**Searching over the strain along [010] under uniaxial stress for a wanted mean nearest-neighbour distance in TaNbP2 (Imm2)**

The question is at what strain along [010] under uniaxial stress the mean nearest-neighbour distance of TaNbP2 (Imm2) equals 2.5358 Å, give or take 0.0004 Å. Each run is an r2SCAN calculation in GPAW. Calculations can be done at 0, +1.5, +3 and +4.5 % and at no other setting.

A first run at 0 % comes out at 2.5328 Å. So far the result is too low. We know that stretching a crystal usually moves its atoms apart. That points to +3 %, which gives 2.5388 Å. A linear estimate from the last two points puts the target near +1.5 %. We run the closest available setting, +1.5 %, and get 2.5358 Å. That matches 2.5358 Å within the tolerance, so no more runs are needed.